Which of 10 crystals that contain gallium has a lattice thermal conductivity at 300 K of 44.24 W/(m K), within 1.00 W/(m K)? The lattice thermal conductivity at 300 K is calculated with r2SCAN in VASP 6.6.1, one candidate at a time. Earlier calculations provide the Debye temperature of all candidates. They are listed here.

| candidate | elastic Debye temperature (K) |
|---|---|
| GaAlSb2 (R3m) | 278.82 |
| Ga4As3P (P-43m) | 370.08 |
| AlGa2SbAs2 (P3m1) | 328.67 |
| Ga4SbAs3 (P-43m) | 323.98 |
| GaAl3N4 (P-43m) | 834.34 |
| Al2GaSbAs2 (P3m1) | 339.85 |
| GaB2SbAs2 (P3m1) | 461.03 |
| GaAs (zinc blende) | 343.82 |
| GaAlP2 (R3m) | 499.82 |
| GaAlAs2 (P-4m2) | 374.94 |

Earlier results for crystals that contain gallium show that those with a higher Debye temperature mostly have a higher lattice thermal conductivity at 300 K. This trend guided the choice of candidates.

For Ga4SbAs3, the first candidate, the lattice thermal conductivity at 300 K comes out as 27.25 W/(m K). The target lies above this value, so GaAlAs2, at a higher Debye temperature of 374.94 K, is calculated next: 44.16 W/(m K). This crystal meets the target of 44.24 W/(m K), so the search stops here.